### Finding the biaxial strain in the (0001) plane that gives YScInN3 (P3m1) the right minimum optical phonon frequency

The aim here is to find the biaxial strain in the (0001) plane at which the minimum optical phonon frequency of YScInN3 (P3m1) reaches 91.34 cm⁻¹, within 0.60 cm⁻¹. Calculations with PBE in the unnamed plane-wave code provide the answer. Because runs can only be performed at -3, -1.5, 0, +1.5 and +3 %, the question comes down to choosing among these settings.

At 0 %, the opening run comes out at 98.05 cm⁻¹. Too high, then. With just one result there is no telling which way to turn, so the search tries -3 % next and obtains 102.72 cm⁻¹. A linear estimate from the last two runs points to roughly +4.3 %, so the next run uses the nearest available setting, +3 %, and yields 90.97 cm⁻¹. With that, the target of 91.34 cm⁻¹ is met within the tolerance, and three runs turned out to be enough.

For reference, all of these runs are collected here in the sequence in which they were made.

| strain (%) | min. optical phonon at Γ (cm⁻¹) |
|---|---|
| 0 | 98.05 |
| -3 | 102.72 |
| 3 | 90.97 |